**Setting the volume per atom of OsSbSe (P2_1/c) by biaxial strain in the (001) plane**

Target: a volume per atom of 20.281 Å³ ± 0.040 Å³ for OsSbSe (P2_1/c). Setting varied: biaxial strain in the (001) plane. Method: PBEsol in VASP. Runs are available only at 0, +0.8, +1.6 and +2.4 %.

The first run, at +0.8 %, gives 20.062 Å³. The last result is too low. Given that stretching a crystal usually gives it more volume, the search continues with +2.4 %. The result there is 20.536 Å³. From the last two runs, a straight line places the target at roughly +1.54 %, so the nearest available setting, +1.6 %, is run next and gives 20.297 Å³. The search is complete after three runs, since this value is within the tolerance.